Among 12 crystals that contain silver, we look for a band gap of 0.5 eV, within 0.1 eV. Calculations with B1WC in VASP test the candidates one after another. All structures come from an earlier relaxation with r2SCAN.

For every candidate, the mean atomic mass is known in advance:

```json
[
  {"candidate": "YAgO2", "structure": "R-3m", "mean atomic mass (u)": 57.2},
  {"candidate": "CuAg2PSe4", "structure": "I-4", "mean atomic mass (u)": 78.3},
  {"candidate": "GaAgTe2", "structure": "P-4m2", "mean atomic mass (u)": 108.2},
  {"candidate": "AgCSN", "structure": "R3m", "mean atomic mass (u)": 41.5},
  {"candidate": "Y2ScCuAg2O6", "structure": "C2", "mean atomic mass (u)": 49.8},
  {"candidate": "TlAgS", "structure": "Pnma", "mean atomic mass (u)": 114.8},
  {"candidate": "Y2ScCu2AgO6", "structure": "C2", "mean atomic mass (u)": 46.1},
  {"candidate": "Y2ScAg3O6", "structure": "C2/m", "mean atomic mass (u)": 53.5},
  {"candidate": "Al2CuAgS4", "structure": "I-42m", "mean atomic mass (u)": 44.2},
  {"candidate": "Sc2CuAgS4", "structure": "I-42m", "mean atomic mass (u)": 48.7},
  {"candidate": "TlAgTe", "structure": "Pnma", "mean atomic mass (u)": 146.6},
  {"candidate": "Ag4SiGeS6", "structure": "P1", "mean atomic mass (u)": 60.4}
]
```

For crystals that contain silver, earlier results help. When the mean atomic mass is higher, the band gap is mostly smaller. The choice follows this trend. The first candidate is CuAg2PSe4. Its band gap comes out at 1.3 eV. Above target, so the search turns to a higher mean atomic mass. GaAgTe2 has 108.2 u and gives 0.5 eV. It meets the tolerance. This crystal is the answer, found after two runs.